There are 12 crystals that contain phosphorus to choose from. We want one with a band gap of 0.9 eV, give or take 0.1 eV. We calculate one candidate at a time with PBE+D3 in CP2K.

The following table gives the formation energy of every candidate, taken from earlier calculations.

```
candidate,structure,formation energy (eV/atom)
Al3GaAs2P2,R3m,-0.53
Al5GaAsPN4,P3,-0.80
Zn3AsP,P-6m2,-0.13
AlGa2P3,P3m1,-0.55
Al2AsP,R3m,-0.57
BP,wurtzite,-0.49
Ga2InAs2P,P3m1,-0.32
Ga3InP4,Amm2,-0.41
Al2In4Sb3P3,P3m1,-0.20
Ga3In2As4P,R3m,-0.31
Al2GaInSb2AsP,Cm,-0.25
Ga6As3P2N,P31m,-0.33
```

Among crystals that contain phosphorus, a higher formation energy mostly goes with a smaller band gap. This is known from earlier results. It guided my choice. We start with Zn3AsP. The result is 0.0 eV. Since the result is too low, we look for a lower formation energy. Ga3InP4 has -0.41 eV/atom. Its result is 0.9 eV. That matches the target of 0.9 eV within the tolerance. The search ends with this crystal.